# Search over biaxial strain in the (0001) plane for a wanted electronic permittivity of WMoS4 (P-6m2)

What biaxial strain in the (0001) plane brings the electronic permittivity of WMoS4 (P-6m2) to 12.054, within 0.010? This was settled by calculations with PBE+D3(BJ), using VASP 6.6.1. Calculations are restricted to the settings -2, -1, 0 and +1 %, and no others can be run.

A first run was made at 0 % and gave 12.175. Too high a value was obtained, and one run does not show which way to go. A second run at -2 % gave 12.059. This lies within the tolerance, and the search was stopped after two runs.